At which share of N replaced by C does the lattice parameter c of Mn3CuN (Pm-3m) come to 6.49 Å, within 0.01 Å? This is determined with PBEsol in Quantum ESPRESSO 7.5. Calculations are available for 0, 33.3, 66.7 and 100 % only.

At 66.7 %, the first run yields 6.52 Å. The value is too high. Since one run does not show which way to go, a second run is made at 100 %, giving 6.55 Å. From the last two runs, a straight line suggests about 33 %. The closest setting available is 33.3 %, which yields 6.49 Å. This is within the tolerance, and the search is ended.